Task: find the pressure that gave Ag5I2F3 (Immm) a density of 7.283 g/cm³, to within 0.030 g/cm³. The calculations were done with PBE+D3(BJ) in GPAW. Only 0, 1.5, 3 and 4.5 GPa were open to calculation, so the answer had to be chosen from among these values.

A first run was made at 4.5 GPa. It gave 7.843 g/cm³. The result so far was too high. Since pressure raises the density, the next run used 3 GPa, which gave 7.682 g/cm³. Treating the last two results as lying on a straight line gave an estimate of about -0.7 GPa, so the next run was made at 0 GPa, yielding 7.303 g/cm³. This fell within the tolerance, so the search was complete after three runs.